Here we search for the biaxial strain in the (0001) plane that gives CdZnS2 (P3m1) a density of 4.550 g/cm³, with a tolerance of 0.008 g/cm³, by running PBEsol calculations in GPAW 26.7.0. Runs are available at 0, +1, +2 and +3 % and at no other settings.

Starting at 0 %, the calculation returns 4.603 g/cm³. The result is too high, and stretching a crystal usually lowers its density. Following that, we choose +2 % for the next run and obtain 4.490 g/cm³. Drawing a straight line through the last two results, we expect the target near +0.9 %. We run at +1 %, the closest setting we can use, and get 4.545 g/cm³. This lies within the tolerance, so we are done.